We look for a crystal with an effective electron mass of 1.30 mₑ, give or take 0.02 mₑ, among 10 crystals that contain boron. The calculations use r2SCAN in GPAW and are done for one candidate at a time. Earlier calculations give the band gap of each candidate, listed in the table below.

```
candidate,structure,band gap (eV)
B3Sb2As,P3m1,0.854
AlB5O,C2/m,0.905
AlB3N4,P-4m2,3.952
AlB2SbP2,P3m1,0.610
Rb4B4Se5S7,P1,2.249
AlBSbP,P3m1,0.893
InB5N6,Cm,0.927
In2BN3,P6_3mc,0.666
Al2BSbAs2,I-4m2,0.482
AlB2PN2,I-4m2,1.420
```

Among crystals that contain boron, a larger band gap mostly goes with a larger effective electron mass, according to earlier results. This helps us choose the next candidate.

Starting with In2BN3, we find an effective electron mass of 0.11 mₑ.

This is too low, so we turn to a crystal with a larger band gap: Rb4B4Se5S7, with 2.249 eV. It gives 1.31 mₑ.

This crystal meets the requirement, and we stop here after two runs.